# Finding the pressure at which FeCo2Te4 (C2/m) attains a chosen volume per atom

At what pressure does FeCo2Te4 (C2/m) reach a volume per atom of 17.894 Å³, within 0.100 Å³? I addressed this with a series of MACE-MPA-0 calculations in MACE 0.3.16. Calculations can be carried out only at the following settings: 0, 2.5, 5 and 10 GPa.

The initial calculation at 5 GPa resulted in 18.785 Å³. Given that pressure lowers the volume per atom, and that the value so far was too high, the appropriate next setting was 10 GPa. At this setting I found 17.861 Å³. With 17.861 Å³ at 10 GPa, the target of 17.894 Å³ is met after two runs in total.